This search looks for the strain along [100] under uniaxial stress that gives ScAlIn4N6 (Cm) a transverse strain of -0.290 %, within 0.060 %. Each run is a calculation with PBE in VASP 6.6.1. Runs were possible at a fixed set of values, namely -2, -1, +1 and +2 %.

At -2 %, the first calculation yields 0.623 %. A known effect guides the next step: a crystal that is stretched in one direction usually shrinks across it. The value so far is too high. So the search moves to -1 %. That run gives 0.310 %. Following a straight line through the last two points leads to about +0.9 %. The nearest setting on offer is +1 %, and it yields -0.309 %. This meets the target closely enough, and the search ends.